# Biaxial strain in the (10-10) plane as a means of fixing the minimum optical phonon frequency of SrGaGeH (P3m1)

Aim: to find the biaxial strain in the (10-10) plane at which the minimum optical phonon frequency of SrGaGeH (P3m1) reaches 116.9 cm⁻¹, within 0.7 cm⁻¹. Method: PBEsol calculations in CP2K. The protocol allows calculations at -2, -1, 0, +1 and +2 % and at no intermediate or further settings.

An initial run at -1 % returns 121.4 cm⁻¹. The result lies above the target. A single run cannot indicate the direction of change, so a second is made at +1 %, returning 113.1 cm⁻¹. Drawing a straight line through the two latest results puts the target near +0.1 %, so the next run is at 0 %. It gives 117.2 cm⁻¹. With this result inside the tolerance, the search is concluded.